Among 11 crystals that contain zinc, one is sought whose effective electron mass equals 0.142 mₑ to within 0.010 mₑ. Calculations with PBE in Quantum ESPRESSO 7.5 are made for a single candidate at a time.

Earlier calculations give the following values of minimum direct gap for the candidates.

```json
[
  {"candidate": "ZnCd5SeS5 (P3m1)", "minimum direct gap (eV)": 0.69},
  {"candidate": "MgZn3O4 (P3m1)", "minimum direct gap (eV)": 1.18},
  {"candidate": "MgZn5O6 (P3m1)", "minimum direct gap (eV)": 1.00},
  {"candidate": "Sc2ZnO4 (spinel)", "minimum direct gap (eV)": 3.00},
  {"candidate": "Zn2CdTeS2 (Imm2)", "minimum direct gap (eV)": 0.58},
  {"candidate": "Ba3ZnP2S (P4/mmm)", "minimum direct gap (eV)": 0.86},
  {"candidate": "ZnCdSnO4 (Pmma)", "minimum direct gap (eV)": 0.50},
  {"candidate": "TiZn2GeO6 (R3)", "minimum direct gap (eV)": 2.76},
  {"candidate": "Zn5Cd2SeS6 (R3m)", "minimum direct gap (eV)": 0.67},
  {"candidate": "Mg3ZnO4 (R-3m)", "minimum direct gap (eV)": 3.17},
  {"candidate": "Zn5Te2S3 (I-4m2)", "minimum direct gap (eV)": 0.98}
]
```

The choice is guided by earlier results for crystals that contain zinc, in which a larger minimum direct gap usually accompanies a larger effective electron mass. The first candidate is Sc2ZnO4, whose effective electron mass comes out at 0.428 mₑ. The result lies above the target. The next choice, MgZn3O4, has a smaller minimum direct gap of 1.18 eV and gives 0.209 mₑ. Drawing a straight line through the two latest results gives a minimum direct gap of about 0.62 eV. Zn2CdTeS2, with 0.58 eV, is the nearest of those remaining and gives 0.101 mₑ. A straight line through the two most recent results gives an estimated minimum direct gap of 0.81 eV for the target. Ba3ZnP2S, whose minimum direct gap of 0.86 eV is the nearest available, gives 0.445 mₑ. Linear estimate from the last two results: minimum direct gap about 0.61 eV. Closest remaining candidate: Zn5Cd2SeS6, at 0.67 eV. Result: 0.133 mₑ. With this the search is complete after five runs: this is the crystal required.